Calculations with LAK in VASP 6.6.1 serve to find the pressure at which the lattice parameter a of CdSiSbN (P3m1) equals 3.9304 Å within 0.0010 Å. Calculations are available only at 0, 0.5, 1 and 1.5 GPa.

At 0 GPa, the first run yields 3.9407 Å. It is known that pressure usually shortens the lattice parameters. As the current value is too high, the next run uses 0.5 GPa and gives 3.9309 Å. This is close enough to the target, and two runs suffice.